Goal: a minimum direct gap of 0.74 eV, within 0.06 eV, among 13 crystals that contain nitrogen. One candidate per run, calculated with LDA in VASP 6.6.1. The following mean nearest-neighbour distances come from earlier calculations on the candidates.

| candidate | structure | mean nearest-neighbour distance (Å) |
|---|---|---|
| ScIn3N4 | Cm | 2.1088 |
| Sc3In2N5 | Immm | 2.2235 |
| YGaN2 | P3m1 | 2.0025 |
| Sc3AlInN5 | R3m | 2.1814 |
| Ba2NCl | R-3m | 2.8578 |
| ScGaN2 | P3m1 | 1.9671 |
| KTlH4N2 | Pm | 1.3996 |
| Sc3Ga2N5 | C2/m | 2.0971 |
| YScInN3 | C2/m | 2.2357 |
| Nb3Al3N8 | P-6 | 1.8594 |
| BN | zinc blende | 1.5527 |
| ScN | P6_3/mmc | 2.1174 |
| Ge3Sn3N8 | Pm | 1.8973 |

Among crystals that contain nitrogen, earlier results show that a larger mean nearest-neighbour distance mostly goes with a smaller minimum direct gap. This guides the choice of candidates.

Starting with KTlH4N2, the result is 1.40 eV. This is too high, so the next candidate has a larger mean nearest-neighbour distance: BN, with 1.5527 Å. It gives 8.81 eV. The result for BN moved away from the target, against the rule of thumb, so mean nearest-neighbour distance is not all that counts. The search continues. Since the value is too high, the next candidate is YScInN3, whose mean nearest-neighbour distance is larger (2.2357 Å). Result: 0.94 eV. Since the value is too high, the next candidate is Ba2NCl, whose mean nearest-neighbour distance is larger (2.8578 Å). Result: 0.73 eV. This crystal is the one sought, and the search ends.